### Selecting from crystals of two elements a crystal with a wanted band gap

Find, among 10 crystals of two elements, one with a band gap of 1.77 eV within 0.07 eV. Each candidate is calculated in turn with r2SCAN+SOC in the unnamed code.

For each candidate, the mean atomic mass is given:

| candidate | structure | mean atomic mass (u) |
|---|---|---|
| TlI | CsCl type | 166 |
| NiBr2 | R-3m | 73 |
| ZrS2 | CdI2 type | 52 |
| GaP | zinc blende | 50 |
| LuN | rock salt | 94 |
| GaSe | R3m | 74 |
| RuAs2 | Pnnm | 84 |
| LaZn | CsCl type | 102 |
| BaS3 | P-42_1m | 58 |
| RuSb2 | Pnnm | 115 |

Earlier results for crystals of two elements show that a higher mean atomic mass mostly goes with a smaller band gap. This guides the choice. Candidate 1 is NiBr2, which gives 1.61 eV. Too low, so the next pick has a lower mean atomic mass: BaS3, 58 u, giving 1.76 eV. This is the one looked for. It agrees with 1.77 eV within the tolerance.